Aim: among 8 crystals of three elements, find one with a formation energy of −1.2266 eV/atom (tolerance 0.0500 eV/atom). Each candidate is calculated in turn with PBE, using Quantum ESPRESSO 7.5. Each candidate's mean atomic mass, known beforehand, is listed below.

```
candidate                  mean atomic mass (u)
MgMnTe2 (R3m)                             83.61
Sc4GaN5 (R3m)                             31.96
TiInAs2 (P3m1)                            78.13
CoNi3Si8 (R-3m)                           38.31
HfNb2N3 (P-3m1)                           67.72
LaGaO3 (cubic perovskite)                 51.33
Sr2Zn5Cd5 (P-6m2)                         88.68
ZnSn5O6 (Cm)                              62.91
```

In earlier results for crystals of three elements, a higher formation energy was mostly found together with a higher mean atomic mass. This steers the choice.

1. The first crystal calculated is TiInAs2, giving −0.2052 eV/atom.
2. Going to a lower mean atomic mass because the value is too high: LaGaO3, mean atomic mass 51.33 u, result −2.5790 eV/atom.
3. A straight line through the last two results puts the target at a mean atomic mass of about 66.60 u. Nearest of those left is HfNb2N3, at 67.72 u, and it gives −1.2422 eV/atom.

This is the crystal sought (target −1.2266 eV/atom). Search stopped after three runs.